# Selection among films that contain selenium by work function

Problem: from 9 films that contain selenium, find a crystal with a work function of 4.92 eV (tolerance 0.03 eV). The work function is computed with LDA in SIESTA for one candidate at a time. The table below gives the mean nearest-neighbour distance of every candidate, taken from earlier calculations.

```
candidate        crystal structure                     film  mean nearest-neighbour distance (Å)
Ru2SeO3(100)                     –   9 Å, Se at the surface                               1.9947
Ir2SeO3(100)                     –   9 Å, Se at the surface                               2.0065
Co3Se4(001)                   C2/m                   10.6 Å                               2.2767
Co3Se3S(001)                     –   11 Å, S at the surface                               2.2135
Pb2TeSe(11-20)                R-3m                    6.7 Å                               3.0278
InSe(010)                     Pnnm                   11.1 Å                               2.7358
Cr3Te2Se(10-10)                  –  10 Å, Se at the surface                               2.6985
Co3TeSe3(001)                    –  11 Å, Te at the surface                               2.3126
Cu2GeSe3(010)                 Imm2                   11.9 Å                               2.3426
```

For films that contain selenium, earlier results suggest that a larger mean nearest-neighbour distance usually comes with a smaller work function, so the choice follows that trend.

The calculation for Co3Se3S(001), the first candidate, gives a work function of 5.34 eV. This is too high, so a crystal with a larger mean nearest-neighbour distance is taken next: Cr3Te2Se(10-10), with 2.6985 Å. It gives 4.80 eV. The value is too low. Moving to a smaller mean nearest-neighbour distance, we calculate Cu2GeSe3(010), whose mean nearest-neighbour distance is 2.3426 Å, and obtain 4.90 eV. Its result lies within the tolerance, so this is the crystal that was looked for.